We look for the pressure at which Cd3Te2Se (P3m1) has a mean nearest-neighbour distance of 2.60 Å, within 0.01 Å. All runs use PBEsol+D3(BJ) in GPAW 26.7.0. The available settings are limited to 0, 1.5, 3, 4.5 and 6 GPa.

The first run, at 0 GPa, gives 2.68 Å. The value so far is too high. Since pressure usually brings the atoms closer together, the next run used 1.5 GPa, which gave 2.66 Å. A straight line through the last two results meets the target at about 6.0 GPa, so we run at the nearest available setting, 6 GPa, and get 2.60 Å. This meets the target: 6 GPa, with 2.60 Å, after three runs.